### What biaxial strain in the (001) plane gives Ti2WMoCN (Imm2) the mean nearest-neighbour distance we want?

The aim is to find the biaxial strain in the (001) plane that gives Ti2WMoCN (Imm2) a mean nearest-neighbour distance of 2.0445 Å, within 0.0007 Å. This is worked out with a series of calculations using optB88-vdW in CP2K 2026.2. Results can be obtained for 0, +0.5, +1 and +1.5 % and nothing in between.

The search opens at +1 %, with a result of 2.0460 Å. The value is above the target, and it is not yet clear which way the setting should change. At +0.5 % the result is 2.0499 Å. That step went the wrong way, so the next run is on the other side, at +1.5 %. It gives 2.0424 Å. The search ends without a match. Settings +1 % and +1.5 % sit next to each other and bracket the target of 2.0445 Å, but both results miss it by more than the tolerance. Of the two, +1 % comes closer, with 2.0460 Å. Drawing a straight line between them puts the target at roughly +1.21 %.